### Finding the share of N replaced by P that gives AlGa5N6 (Cm) the wanted lattice parameter b

For AlGa5N6 (Cm), we want the share of N replaced by P at which its lattice parameter b equals 3.88 Å within 0.03 Å. Runs with PBE in CP2K settle this. Calculations were possible only at 0, 16.7, 50, 83.3 and 100 %.

At 50 %, the first calculation gives 3.54 Å. The result falls short of the target, and one run gives no direction, so the next run is at 83.3 %. It gives 3.76 Å. We are closer, but not there yet, so we continue in the same direction to 100 %, which gives 3.89 Å. With this result inside the tolerance, we can stop the search.